**Worked exercise: setting the lattice parameter a of MnFeBi2O6 (P4/mmm) through the pressure**

Using PBE in VASP 6.6.1, we searched for the pressure at which the lattice parameter a of MnFeBi2O6 (P4/mmm) equalled 3.83 Å within 0.01 Å. Runs could be carried out only at 0, 4, 8 and 16 GPa, so the search was restricted to these settings.

The first run, at 0 GPa, gave 3.86 Å. Given a value that was too high, and given that pressure usually shortens the lattice parameters, the search moved to 4 GPa. The calculation returned 3.83 Å. This was within the tolerance of the target, and the search ended after two runs.